### Dependence of the density of TaW2N3 (R32) on biaxial strain in the (0001) plane

Question: at which biaxial strain in the (0001) plane does the density of TaW2N3 (R32) reach 15.9 g/cm³, within 0.1 g/cm³? The answer is obtained from PBEsol calculations in VASP. Calculations are available only at 0, +1, +2 and +3 %.

At +3 %, the calculation yields 15.3 g/cm³. The result is too low. The next setting, +1 %, was taken on the side indicated by the fact that stretching a crystal usually lowers its density. It gave 15.7 g/cm³.

A straight line through the last two runs reaches the target at about 0.0 %. The nearest available setting is 0 %, which gives 15.9 g/cm³. This satisfies the tolerance for the target value 15.9 g/cm³, and the search ends after three runs.